This section describes a search for the strain along [001] under uniaxial stress at which the calculated transverse strain of TaNbO5 (Pm) equals 0.86 % within 0.09 %. All runs used LDA as implemented in GPAW 26.7.0. Runs are available at -2, -1, +1 and +2 % and at no other settings.

The first run, at +1 %, gives -0.40 %. The current value is too low. As a crystal that is stretched in one direction usually shrinks across it, the appropriate next setting is -1 %, and this yields 0.53 %.

A straight line through the last two runs reaches the target at about -1.7 %. The nearest available setting is -2 %, which gives 0.86 %. This lies within the tolerance, and the search ends here.